This entry tracks the search for the biaxial strain in the plane normal to [001] that brings the pressure of InSe (P6_3/mmc) to -0.31 GPa, within 0.10 GPa, using PBE+D3(BJ) calculations in the unnamed plane-wave code. The available runs cover -0.45, -0.31, +0.54 and +4.36 %, and nothing in between or beyond.

We start at -0.45 %, which gives 0.23 GPa. The value so far is too high. Since stretching a crystal lowers the pressure in it, the next setting to try is +0.54 %, which gives -0.26 GPa. This lands within the tolerance around the target of -0.31 GPa, so no further runs are needed.